### The pressure that gives ZrHfCl8 (P2) a chosen lattice parameter b

The task is to find the pressure that brings the lattice parameter b of ZrHfCl8 (P2) to 6.649 Å, within 0.040 Å. Each run uses PBE+D3(BJ) in VASP. Runs are possible at 0, 2, 4 and 8 GPa only.

The search begins at 0 GPa, which yields 7.394 Å. So far the result is too high, and pressure usually shortens the lattice parameters. The next run therefore uses 4 GPa and yields 6.886 Å. The step went the right way and stopped short, so the run at 8 GPa, further along, follows and gives 6.665 Å. This lies within the tolerance, so the search stops here.

For reference, the table lists each run in the order in which it was performed.

```
pressure (GPa)	b (Å)
0	7.394
4	6.886
8	6.665
```